## Exercise: the strain along [100] under uniaxial stress that gives TiAl2 (Cmmm) a chosen uniaxial stress

Exercise: at which strain along [100] under uniaxial stress does the uniaxial stress of TiAl2 (Cmmm) reach −3.247 GPa, within 0.300 GPa? Calculations with PET-OMat-S in UPET answer this. Runs are possible only at -2.4, -1.2, +1.2 and +2.4 %.

The first run, at −1.2 %, gives −1.584 GPa. Because more stretching needs more tensile stress, a result that is too high calls for −2.4 % next. It gives −3.352 GPa. This is within the tolerance, and the search stops here, after two runs.